## Finding the biaxial strain in the (001) plane that gives Ta3WC4 (C2/m) the wanted density

To find the biaxial strain in the (001) plane that brings the density of Ta3WC4 (C2/m) to 15.367 g/cm³, within a tolerance of 0.060 g/cm³, a sequence of PET-OMAD-S calculations was run with UPET 0.3.1. It should be kept in mind that the available settings are limited to -3, -1.5, 0, +1.5 and +3 %.

A calculation at +3 % provides the starting value of 14.433 g/cm³.

The result so far was too low, and since stretching a crystal usually lowers its density, the next run used 0 %, which gave 14.929 g/cm³.

Linear estimation from the two most recent results places the target near -2.6 %. The closest setting on offer is -3 %, where the result is 15.473 g/cm³.

Since the results at -3 % and 0 % bracket the target, -1.5 %, lying between them, is tried next and yields 15.194 g/cm³.

The search ended without a suitable setting. The target of 15.367 g/cm³ lies between the results for -3 % and -1.5 %, which are neighbours among the available settings, but neither falls within the tolerance. The closer of the two is -3 %, with 15.473 g/cm³, and a straight line between the two results reaches the target at about -2.4 %.